Goal: find, among 15 crystals that contain nickel, one with a volume per atom of 17.6 Å³ (±0.3 Å³). Each candidate is calculated in turn with PBE in VASP.

The table gives the mean atomic mass, known beforehand for all candidates.

| candidate | structure | mean atomic mass (u) |
|---|---|---|
| Ni2SeS | P-4m2 | 57.1 |
| Er4Ni2B5 | Pmm2 | 76.4 |
| TmNi8P2 | C2/m | 63.7 |
| Fe3NiO4 | Pm-3m | 36.3 |
| Ni2CuSn | P3m1 | 74.9 |
| Ta8CoNi3 | P422 | 140.2 |
| MnFeNi9Pt | P3m1 | 69.5 |
| CrFeNi2P2 | P-62m | 47.9 |
| Ti2Ta2Co5Ni | P4/mmm | 81.1 |
| CsNiP3O9 | R3 | 30.6 |
| Zr6TaNi6B8 | P6/m | 55.6 |
| MnNi | R-3m | 56.8 |
| Ho2Ni2Sn | P4/mbm | 113.2 |
| InNi2Sb | Pmma | 88.5 |
| NiCu2Pd3B | Fd-3m | 73.7 |

Going by past results for crystals that contain nickel, those with a higher mean atomic mass mostly show a larger volume per atom, and the candidate is chosen accordingly.

1. The first candidate is CrFeNi2P2, with a volume per atom of 11.3 Å³.
2. Too low. A higher mean atomic mass should help, so the next candidate is Ho2Ni2Sn, with a mean atomic mass of 113.2 u. It gives 19.5 Å³.
3. By a linear estimate the target needs a mean atomic mass of about 98.1 u. I ran InNi2Sb (88.5 u), the nearest remaining, and got 17.6 Å³.

That is the one, so no further candidates need to be checked.